For ZnHgS2 (P3m1), we need the strain along [0001] under uniaxial stress at which its volume per atom comes to 23.281 Å³ within 0.010 Å³. We find it with PBE runs in VASP. We can run at -1.6, -0.8, 0, +0.8 and +1.6 % only.

The first run, at 0 %, gives 23.419 Å³. Next comes -1.6 %, chosen because stretching a crystal usually gives it more volume and the value so far is too high. This run gives 23.280 Å³. This lies within the tolerance of the target, so the search ends after two runs.